The following runs, performed with PBEsol in Quantum ESPRESSO, seek the share of W replaced by Ta that brings the volume per atom of WN (WC type) to 10.62 Å³, with a tolerance of 0.03 Å³. Calculations are available only at the following settings: 0, 33.3, 66.7 and 100 %.

The first run, at 33.3 %, gives 10.25 Å³. As the result falls short of the target and the direction of change is not yet known, a further run follows at 0 %, giving 10.08 Å³. Since the value moved away from the target, the next setting, 100 %, is chosen on the other side. The result is 10.62 Å³. This is close enough to the target of 10.62 Å³ to satisfy the tolerance. The search therefore ends, having required three runs.

A complete list of the runs, arranged in the order in which they were made, is given in the table below.

| share replaced (%) | volume per atom (Å³) |
|---|---|
| 33.3 | 10.25 |
| 0 | 10.08 |
| 100 | 10.62 |